Finding a crystal with a given band gap among crystals that contain tantalum

The goal is a band gap of 2.947 eV, within 0.100 eV. The candidates are 14 crystals that contain tantalum. We compute them one by one using r2SCAN+D3(BJ)-ATM in the unnamed code.

From earlier calculations, we already know the formation energy of each candidate. Here they are.

<table>
<tr><th>candidate</th><th>formation energy (eV/atom)</th></tr>
<tr><td>TaNO (P2_1/c)</td><td>-2.21</td></tr>
<tr><td>Sc2TaNbO8 (Cmmm)</td><td>-3.39</td></tr>
<tr><td>K2TaBiO6 (Fm-3m)</td><td>-2.12</td></tr>
<tr><td>Ba2TaBiO6 (C2/m)</td><td>-2.81</td></tr>
<tr><td>TaNbO5 (P1)</td><td>-2.93</td></tr>
<tr><td>TaIrO4 (P2_1/c)</td><td>-1.96</td></tr>
<tr><td>TaNbN2 (P-6m2)</td><td>-1.33</td></tr>
<tr><td>TaWMo2N4 (Pmm2)</td><td>-0.63</td></tr>
<tr><td>Ba2TaBiO6 (Fm-3m)</td><td>-2.79</td></tr>
<tr><td>TaAgO3 (R-3c)</td><td>-2.24</td></tr>
<tr><td>YTaO4 (C2/c)</td><td>-3.59</td></tr>
<tr><td>Ba2TaBiO6 (R-3)</td><td>-2.81</td></tr>
<tr><td>LaTaSiGeO8 (I-4m2)</td><td>-2.82</td></tr>
<tr><td>Ta2SeS (P-6m2)</td><td>-0.63</td></tr>
</table>

Here is a rule of thumb for crystals that contain tantalum. When the formation energy is higher, the band gap is mostly smaller. Earlier results support this, and we use it to choose. We start with Ta2SeS. The result is 0.000 eV. That is too low. So we want a crystal whose formation energy is lower. We take TaNO, with a formation energy of -2.21 eV/atom. It gives 2.342 eV. Use the last two results for a linear estimate. It gives a formation energy near -2.62 eV/atom. The best match left is Ba2TaBiO6 (Fm-3m), at -2.79 eV/atom, which gives 2.978 eV. This is close enough to 2.947 eV. So this crystal is the one we wanted.